The question taken up next concerns C (diamond): which share of C replaced by Si gives it a density of 2.4 g/cm³, to within 0.1 g/cm³? It is settled by calculations with LDA in CP2K. Calculations are available at 0, 25, 50, 87.5 and 100 % and at no other settings.

The search opens with a run at 0 %, which gives 3.6 g/cm³. The first run was placed at one end of the range of settings, and its result came out too high. Only settings on one side are left to try, so the search moves to 25 %, which gives 3.4 g/cm³.

Since the value moved towards the target without getting there, 50 %, further in the same direction, is tried next and gives 3.3 g/cm³. The change was right in direction but too small. A run at 100 %, further along, yields 2.4 g/cm³. This meets the target: at 100 %, the value is 2.4 g/cm³, after four runs in total.

All runs described above are collected in the following table, in the order in which they were carried out.

| share replaced (%) | density (g/cm³) |
|---|---|
| 0 | 3.6 |
| 25 | 3.4 |
| 50 | 3.3 |
| 100 | 2.4 |